The problem is to find which of 10 crystals that contain gallium has an isotopically pure lattice thermal conductivity at 300 K of 9.70 W/(m K), within 2.00 W/(m K). The isotopically pure lattice thermal conductivity at 300 K is calculated with PBEsol in the unnamed code, for one candidate at a time. We begin from the values of Debye temperature found in earlier calculations, which are given for each candidate in the table.

| candidate | structure | elastic Debye temperature (K) |
|---|---|---|
| AlGaIn4N6 | P3m1 | 436 |
| Ga4SbAs2P | R3m | 315 |
| Ga2In5Sb7 | R3m | 205 |
| Ga6Sb5P | Pmm2 | 268 |
| AlGa4N5 | R3m | 651 |
| Ga6Sb2AsP3 | P3m1 | 331 |
| AlGa2In2Sb5 | R3m | 225 |
| Ga7Sb2As2P3 | R3m | 332 |
| GaIn2As2P | I-4m2 | 281 |
| AlGaInAs3 | Imm2 | 305 |

Since earlier results for crystals that contain gallium show that a higher Debye temperature mostly accompanies a higher isotopically pure lattice thermal conductivity at 300 K, we let the Debye temperature guide the choice.

The first candidate is Ga7Sb2As2P3. Its isotopically pure lattice thermal conductivity at 300 K comes out as 15.03 W/(m K).

The value lies above the target, which points to a crystal with a lower Debye temperature. For AlGaInAs3, with 305 K, the result is 17.02 W/(m K).

For AlGaInAs3, the value moved away from the target rather than toward it. The Debye temperature is therefore not the only factor, and the search goes on. As the result is too high, we proceed to GaIn2As2P, whose Debye temperature of 281 K is lower. The calculation gives 21.85 W/(m K).

Contrary to the guide, the value for GaIn2As2P departs from the target. The Debye temperature does not account for everything, and the search is continued. Since the value is too high, the next candidate should have a lower Debye temperature. We choose Ga6Sb5P (268 K), which gives 14.31 W/(m K).

As the result is too high, we proceed to AlGa2In2Sb5, whose Debye temperature of 225 K is lower. The calculation gives 10.41 W/(m K).

With 10.41 W/(m K), AlGa2In2Sb5 meets the target of 9.70 W/(m K). The search required five runs.